Picking a crystal by volume per atom among crystals of space group P31m that contain antimony

Which of 12 crystals of space group P31m that contain antimony has a volume per atom of 33.12 Å³, within 0.70 Å³? The volume per atom is calculated with PBE in VASP 6.6.1, one candidate at a time.

The following table gives the mean atomic mass, which is known in advance for all candidates:

| candidate | mean atomic mass (u) |
|---|---|
| In6Sb3As2P | 102.9 |
| Al6Sb3As2P | 59.0 |
| Al3Ga3Sb3As2P | 69.7 |
| Al3Ga3Sb3AsP2 | 66.0 |
| Ga6Sb3AsP2 | 76.7 |
| Al3Ga2InSb6 | 88.8 |
| B6Sb3As2P | 50.9 |
| Mn17Ag3Sn3Sb3 | 76.1 |
| Al5GaSb6 | 77.9 |
| In6SbAs2P3 | 87.8 |
| Ga6Sb3As2P | 80.4 |
| AlGa2In3Sb6 | 103.5 |

The choice is guided by earlier results for crystals of space group P31m that contain antimony, where a larger volume per atom is mostly found together with a higher mean atomic mass.

The first candidate is In6SbAs2P3, with a volume per atom of 29.05 Å³.

The result is too low, so the search moves to a higher mean atomic mass. For In6Sb3As2P, with 102.9 u, the value is 32.43 Å³.

The search among the candidates therefore ends with this crystal, whose result lies within the tolerance.